## Which biaxial strain in the (0001) plane gives Si (P6_3/mmc) the right maximum zone-centre phonon frequency without LO shift

So, for Si (P6_3/mmc): which biaxial strain in the (0001) plane brings its maximum zone-centre phonon frequency without LO shift to 494.10 cm⁻¹, to within 1.00 cm⁻¹? We'll work it out with optB86b-vdW, using VASP 6.6.1. The runs are limited to 0, +1.5, +3 and +4.5 %, with nothing in between.

We start at 0 % and get 501.69 cm⁻¹. Too high on the first try, and that was at the end of the range, so there is nothing further in that direction. We go to +1.5 %, which comes out at 494.18 cm⁻¹. That's on target: +1.5 % gives 494.18 cm⁻¹, and it took two runs in total.